## Determination of the share of N replaced by P at which Al2In3AsN4 (R3m) attains a prescribed lattice parameter b

At which share of N replaced by P does the lattice parameter b of Al2In3AsN4 (R3m) come to 3.79 Å, within 0.03 Å? Calculations with PBEsol, carried out in VASP, are used to answer this. Only the settings 0, 50, 87.5 and 100 % are available for the runs.

The search begins at 0 %, where the result is 3.51 Å. The first run, at the extreme setting, gave a value that was too low, which leaves only one direction open. The run at 87.5 % comes next and yields 4.00 Å. A straight line through the last two runs reaches the target at about 50 %. The nearest available setting is 50 %, which gives 3.80 Å. This lies within the tolerance of the target value, and no further runs are needed.